At what biaxial strain in the (001) plane does the density of Nb3Sb (Pm-3n) reach 9.747 g/cm³, within 0.020 g/cm³? Calculations with LDA in the unnamed code are used to answer this. Calculations are available only at -3.6, -2.4, -1.2 and 0 %.

A first calculation at 0 % gives 9.445 g/cm³. It is known that stretching a crystal usually lowers its density. With the value so far too low, the search moves to -2.4 %, which yields 9.751 g/cm³.

The result lies within the tolerance, so the search stops here. Exactly 9.747 g/cm³ would require about -2.37 %, as interpolation between the runs shows.